This search asks which pressure gives LiNbO3 (R-3c) a lattice parameter a of 5.040 Å, with a tolerance of 0.007 Å. The answer comes from a series of calculations with PET-OMAD-S in UPET 0.3.1. Only 0, 4, 8, 12 and 16 GPa are available as settings for the runs, and any answer must be chosen from among them.

At 0 GPa, the starting point of the search, the result is 5.181 Å. Because the current value is too high, we need to push it the other way. Here a basic physical fact helps: pressure usually shortens the lattice parameters. Following it, we choose 8 GPa and obtain 5.098 Å. Using a straight line through the last two points, we estimate that the target lies at about 13.6 GPa. The run at 12 GPa, the nearest available setting, yields 5.065 Å. A straight line through the last two runs reaches the target at about 15.0 GPa. The nearest setting available is 16 GPa, and it gives 5.036 Å. That result is close enough to the target, 5.040 Å, and the search ends after four runs.